## Tuning the electron affinity of Hg2TeSe (R3m) through the thickness of a film with (11-20) faces

The aim of this part of the work was to locate the thickness of a film with (11-20) faces for which the electron affinity of Hg2TeSe (R3m) equals 4.425 eV within a tolerance of 0.040 eV. The calculations were carried out with PBEsol in GPAW. Since runs are possible only at 4.5, 6.7, 9 and 11.2 Å, the answer is restricted to these values.

At 11.2 Å, the initial run gives 4.629 eV. With the first run at the edge of the range giving too high a value, the search could continue in one direction only, and the run at 9 Å then gave 4.399 eV. The result is thus within the tolerance, and the search concluded after two runs in total.